Calculations with PBE in VASP 6.6.1 are used to find a thickness of a film with (11-20) faces for CaGa2 (P6/mmm). At that setting, the work function should equal 3.405 eV within 0.030 eV. Only the settings 4.3, 6.5, 8.6 and 10.8 Å can be computed. Values between them are not available.

The first run, at 10.8 Å, gives 3.971 eV. The value from the first run is too high. That run used the outermost setting, so nothing lies further in that direction. We therefore turn to 8.6 Å, and obtain 3.908 eV.

The direction was correct, yet the target was not reached. We continue to 6.5 Å. The result is 3.879 eV. The step was in the right direction but too small. The next setting is 4.3 Å. There the value is 3.411 eV. This is within the tolerance. No further run is needed.